# Target Fermi velocity within crystals of space group Cmmm: candidate search

From 8 crystals of space group Cmmm, a crystal with a Fermi velocity of 4.247 ×10⁵ m/s, within 0.100 ×10⁵ m/s, is to be found. Candidates are calculated singly with PBEsol in Elk. The calculations were based on structures previously relaxed with PBE. For each candidate, the known mean atomic mass is given in the following table.

```json
[
  {"candidate": "TaNb", "mean atomic mass (u)": 136.93},
  {"candidate": "NbW", "mean atomic mass (u)": 138.37},
  {"candidate": "NbMo", "mean atomic mass (u)": 94.43},
  {"candidate": "HfSi", "mean atomic mass (u)": 103.29},
  {"candidate": "TaMo", "mean atomic mass (u)": 138.45},
  {"candidate": "TiSi", "mean atomic mass (u)": 37.98},
  {"candidate": "ZrSi", "mean atomic mass (u)": 59.65},
  {"candidate": "NbRe", "mean atomic mass (u)": 139.56}
]
```

For crystals of space group Cmmm, earlier calculations indicate that the Fermi velocity is mostly higher where the mean atomic mass is higher. Candidates are selected with this in mind.

First, NbMo is calculated. Its Fermi velocity is 7.565 ×10⁵ m/s. Too high. A lower mean atomic mass is chosen next, that of TiSi (37.98 u), which yields 4.168 ×10⁵ m/s. This matches 4.247 ×10⁵ m/s within the tolerance, so the search is concluded with this crystal.